This page records a search for the strain along [0001] under uniaxial stress at which the transverse strain of LiHf2InO6 (R3) comes to 0.357 %, with a tolerance of 0.030 %. All runs use MACE-MPA-0 in MACE 0.3.16. Only the settings -2, -1, +1 and +2 % are available for runs.

The search begins with a run at +2 %, giving −0.327 %. The value so far is too low. Since a crystal that is stretched in one direction usually shrinks across it, the next run moves to +1 %, which gives −0.166 %.

Drawing a straight line through the last two results puts the target at roughly −2.2 %. We therefore run at −2 %, the closest setting available, and get 0.354 %. This meets the target of 0.357 % within the tolerance, so no further runs are needed.